Problem: which of 8 crystals of space group P6_3/mcm has an elastic constant C13 of 173.5 GPa, within 2.0 GPa? The elastic constant C13 is calculated for one candidate at a time with PET-OMAD-S in UPET.

From earlier calculations we already have the formation energy for every candidate:

\begin{tabular}{lr}
\hline
candidate & formation energy (eV/atom) \\
\hline
Sr6GaP5 & -1.03 \\
Ti2Nb3Si3 & -0.76 \\
Hf3Ti2Si3 & -0.87 \\
Hf3Nb2Al3 & -0.32 \\
Ca5Bi3 & -0.90 \\
Y5Bi3 & -0.81 \\
Ta5C6 & -0.22 \\
Ta5P6 & -0.63 \\
\hline
\end{tabular}

Earlier results for crystals of space group P6_3/mcm show that those with a higher formation energy mostly have a higher elastic constant C13. This guides the choice of the next candidate.

The first candidate is Y5Bi3, whose elastic constant C13 comes out as 27.1 GPa.

As the value falls short of the target, the next candidate should have a higher formation energy. This is Ta5C6, at -0.22 eV/atom, which gives 173.3 GPa.

That result matches the target of 173.5 GPa, and the search stops after two runs.